The aim is to find the pressure at which the density of TaNbO4 (Cmmm) reaches 8.5 g/cm³, within 0.1 g/cm³. This is determined with r2SCAN calculations in VASP. Runs are available at 0, 5, 10 and 20 GPa and at no intermediate or further settings.

Starting at 0 GPa, the calculated value is 7.9 g/cm³. So far the result is too low. From physics, pressure raises the density. Accordingly, 10 GPa was run next, and it gave 8.2 g/cm³.

Drawing a straight line through the last two points puts the target near 20.0 GPa. The run at 20 GPa, the nearest available setting, gives 8.5 g/cm³. Since this is close enough to 8.5 g/cm³, the search is complete.